# Locating a prescribed surface energy within a set of films that contain magnesium

Which of 10 films that contain magnesium has a surface energy of 0.55 J/m², within 0.07 J/m²? Calculations with PBEsol in GPAW 26.7.0 are run for one candidate at a time. The table below lists the mean nearest-neighbour distance for each candidate. These values come from earlier calculations.

```
candidate       crystal structure    film  mean nearest-neighbour distance (Å)
Mg3Se2S(11-20)               P3m1   6.2 Å                                2.455
Mg2AsI(11-20)                 R3m  11.0 Å                                2.587
MgZn2O3(001)                 Immm  13.5 Å                                2.078
MgO(001)                rock salt   6.3 Å                                2.099
MgCdSe2(11-20)               R-3m   5.9 Å                                2.687
MgGeAs2(110)                I-42d   8.4 Å                                2.447
Mg2Sn(111)           antifluorite  15.6 Å                                2.876
MgCdTeS(11-20)                R3m   8.6 Å                                2.509
Mg2ZnO3(10-10)              P-3m1  10.4 Å                                1.991
Mg3Zn2O5(001)                Immm  22.5 Å                                2.084
```

Among films that contain magnesium, a larger mean nearest-neighbour distance mostly goes with a smaller value of the surface energy, according to earlier results. The search uses this relation. The search starts with MgCdSe2(11-20), which gives 0.79 J/m². This result is too high. A crystal with a larger mean nearest-neighbour distance is taken next. This is Mg2Sn(111), with a mean nearest-neighbour distance of 2.876 Å, and it gives 0.51 J/m². This crystal is therefore the one sought, and the search ends.